For Ti3IrSi4 (Pm), the strain along [001] under uniaxial stress is sought at which the volume per atom equals 14.093 Å³ to within 0.008 Å³. The calculations employ PBEsol and were run in VASP. Only the settings -3, -2, -1 and 0 % are open to calculation in the present work.

The initial run was made at 0 % and produced 14.141 Å³. It is established that stretching a crystal usually gives it more volume. Given that the value so far is too high, the next setting to examine is -2 %, and its result is 14.039 Å³.

On a straight-line estimate through the last two results, the target lies at about -0.9 %. The next run was therefore made at -1 %, the nearest possible setting, and gave 14.090 Å³. This lies within the tolerance of the target, and the search is concluded after three runs.